The task is to find a crystal with a surface energy of 0.510 J/m², within 0.050 J/m², among 9 films with (110) faces. The surface energy of each candidate is computed separately with PBEsol in VASP.

From earlier calculations, the candidates have the following mean nearest-neighbour distance:

```
candidate,crystal structure,film,mean nearest-neighbour distance (Å)
Cs2SnCl6(110),Fm-3m,7.3 Å,2.6792
YCdPt(110),I4mm,10.3 Å,2.8381
ZnSiP2(110),I-42d,5.7 Å,2.2319
HfCo(110),CsCl type,4.4 Å,2.4689
Sb2AsS2(110),C2/m,7.3 Å,2.4740
NbAlCo2(110),P4/mmm,3.9 Å,2.4478
MgS(110),rock salt,20.1 Å,2.5372
Ba2AgSb(110),Heusler,11.6 Å,3.4493
AlCo2Cu2(110),Imm2,6.2 Å,2.4179
```

For films with (110) faces, earlier results indicate that the surface energy is mostly lower where the mean nearest-neighbour distance is larger. The choice of candidates follows this trend.

For NbAlCo2(110), the first candidate, the calculation gives 2.329 J/m². The value exceeds the target, so the choice moves to a larger mean nearest-neighbour distance. Ba2AgSb(110) (3.4493 Å) gives 0.489 J/m². Since this agrees with the target 0.510 J/m², the crystal sought has been found.